Finding the biaxial strain in the (0001) plane that gives ZnInNiSb (P3m1) a chosen volume per atom

Which biaxial strain in the (0001) plane gives ZnInNiSb (P3m1) a volume per atom of 19.97 Å³? A deviation of up to 0.02 Å³ is accepted. The volume per atom is calculated with PBE in GPAW 26.7.0. Runs are possible only at 0, +0.5, +1 and +1.5 %.

Start at 0 %. This gives 19.68 Å³. Current value: too low. Because stretching a crystal usually gives it more volume, we move to +0.5 %. Result: 19.81 Å³. By a linear estimate, the target lies at about +1.12 %. The closest available setting is +1 %, and it gives 19.96 Å³. This meets the target, 19.97 Å³, within the tolerance. The search took three runs.